We search 14 films with (11-20) faces for an electron affinity of 4.3 eV within 0.1 eV, running LDA in SIESTA for one candidate after another. The geometries used here were relaxed with PBE in a separate step. Previous calculations provide the band gap of every candidate, as listed below.

| candidate | crystal structure | film | band gap (eV) |
|---|---|---|---|
| MgZnO2(11-20) | R-3m | 6.1 Å | 1.06 |
| Al2InN3(11-20) | P3m1 | 6.5 Å | 1.26 |
| InAuTe2(11-20) | P3m1 | 4.6 Å | 1.49 |
| ScGaN2(11-20) | P3m1 | 5.1 Å | 1.42 |
| AlBN2(11-20) | R3m | 7.2 Å | 1.87 |
| CaCN2(11-20) | R-3m | 9.3 Å | 3.01 |
| Si2GeSn(11-20) | R3m | 4.1 Å, H-capped | 1.92 |
| CdHgS2(11-20) | P3m1 | 6.3 Å | 1.78 |
| GaIn2Sb2As(11-20) | P3m1 | 9.0 Å | 0.75 |
| ZnTe(11-20) | wurtzite | 6.5 Å | 2.26 |
| YAgF4(11-20) | R-3m | 7.9 Å | 2.57 |
| AlInCu2Se4(11-20) | P-3m1 | 3.9 Å | 1.99 |
| NaS(11-20) | P6_3/mmc | 4.5 Å | 1.70 |
| GaInAs2(11-20) | R3m | 4.2 Å | 1.56 |

Earlier results for films with (11-20) faces show that those with a larger band gap mostly have a smaller electron affinity. This guides the choice of the next candidate. First, GaInAs2(11-20) is calculated, giving an electron affinity of 3.8 eV. Below the target, so the search turns to a smaller band gap. Al2InN3(11-20), at 1.26 eV, yields 4.3 eV. This crystal meets the target of 4.3 eV within tolerance, so the search stops.